### Search among films that contain tin for a given surface energy

Among 9 films that contain tin, the search is for one with a surface energy of 1.21 J/m² within 0.03 J/m², using PBE+D3(BJ) calculations in CP2K, one candidate at a time.

The table below lists the mean nearest-neighbour distance for each candidate, taken from earlier calculations.

```
candidate       crystal structure    film  mean nearest-neighbour distance (Å)
BaSn3(0001)              P6_3/mmc   5.4 Å                               3.2652
CdSnS2(110)                P4/mmm   8.4 Å                               2.7228
GeSnO4(100)               P-42_1m   9.2 Å                               1.9197
SnO2(100)                  rutile   4.8 Å                               2.0461
Sn4As3(10-11)                R-3m  10.6 Å                               2.7647
GeSnPbC(11-20)                R3m   4.1 Å                               2.2935
Mg2Sn(111)           antifluorite   3.9 Å                               2.8600
CuSn4(010)                   Ccce   6.0 Å                               2.7537
CuSn(10-10)             NiAs type  14.2 Å                               2.5998
```

In earlier results for films that contain tin, the surface energy is mostly lower where the mean nearest-neighbour distance is larger. This is used to choose the next candidate.

First in line is BaSn3(0001), whose surface energy is 0.56 J/m². With the result too low, GeSnPbC(11-20) is chosen for its smaller mean nearest-neighbour distance of 2.2935 Å. It yields 0.70 J/m². The value lies below the target, so the search turns to a smaller mean nearest-neighbour distance and takes GeSnO4(100), at 1.9197 Å. This gives 1.22 J/m². Here the search stops, since this crystal meets the target within the tolerance.